For CdCu2SiTe4 (I-42m), a band gap of 1.31 eV is wanted, with a tolerance of 0.01 eV. The pressure is changed from run to run, and the band gap is calculated each time with HSE06 in VASP. The crystal structures used here had been relaxed beforehand with a different method, PBEsol. Runs are restricted to a fixed set of settings, namely 0, 2, 4 and 8 GPa.

To begin with, a calculation is made at 0 GPa. It gives 1.24 eV. A value that is too low was found at the first setting, which lies at the edge of the available range. All remaining candidates are on one side of it. 2 GPa is therefore chosen, and the result is 1.28 eV. A straight line through the last two runs reaches the target at about 3.5 GPa. The nearest setting available is 4 GPa, where 1.31 eV is obtained. The result is close enough to the target, 1.31 eV, and no further runs are needed. In total, three runs were made.

In the following table, the runs are shown in the sequence in which they were made.

| pressure (GPa) | band gap (eV) |
|---|---|
| 0 | 1.24 |
| 2 | 1.28 |
| 4 | 1.31 |